## Finding a crystal with a given volume per atom among crystals of four elements

Our task is to find a crystal. It should have a volume per atom of 15.3 Å³, within 0.8 Å³. The candidates are 11 crystals of four elements, and we calculate them one by one with PBE in VASP.

Here are the candidates with their mean atomic mass. These values are known in advance.

| candidate | structure | mean atomic mass (u) |
|---|---|---|
| MnFeNi9Pd | P4mm | 62.1 |
| Ge4BiSb3Te10 | Pm | 118.9 |
| RbKCd2Cl6 | P4/mmm | 56.2 |
| ZnH2SeO5 | C2/c | 25.2 |
| Dy2Fe2PtSi5 | Ibam | 77.2 |
| SrLiNb2O6 | Cmmm | 37.6 |
| YSc2AlN4 | P4mm | 32.7 |
| V9Co4NiSi8 | Immm | 44.4 |
| LaTaPb2O6 | Pmm2 | 83.0 |
| Sn6Te3Se2S | C2 | 107.1 |
| CdGeAsN | P3m1 | 68.5 |

For crystals of four elements, a higher mean atomic mass mostly goes with a larger volume per atom. Earlier results show this. It helps us pick the next candidate.

Let us begin with YSc2AlN4. Its volume per atom is 11.9 Å³. The value lies below the target. The next candidate should have a higher mean atomic mass. V9Co4NiSi8 has 44.4 u, and it gives 12.6 Å³. By a straight line through the last two points, the target lies near 89.5 u in mean atomic mass. LaTaPb2O6 (83.0 u) is nearest and gives 18.1 Å³. A linear estimate from the last two results places the target near a mean atomic mass of 63.3 u. The closest remaining candidate is MnFeNi9Pd, at 62.1 u, giving 11.5 Å³. A straight line through the last two results puts the target at a mean atomic mass of about 74.1 u. Of the remaining candidates, Dy2Fe2PtSi5 comes nearest (77.2 u), and it gives 15.6 Å³. That is a match. The crystal meets the target of 15.3 Å³, and the search ends after five runs.